The question was at which biaxial strain in the (111) plane the in-plane stress of LiF (rock salt) reached -3.559 GPa, within 0.300 GPa. We answered it with PET-MAD-S 1.6 calculations in UPET 0.3.1. We could run the calculations at -2, -1, +1 and +2 % and at no other settings.

We started at -1 %. The result was -1.775 GPa.

More stretching needs more tensile stress. The value so far was too high, so this fixed the side to search. We ran -2 % and obtained -3.713 GPa.

This lay within the tolerance of the target, so we stopped.

Interpolating between the runs, exactly -3.559 GPa would have been reached at about -1.92 %.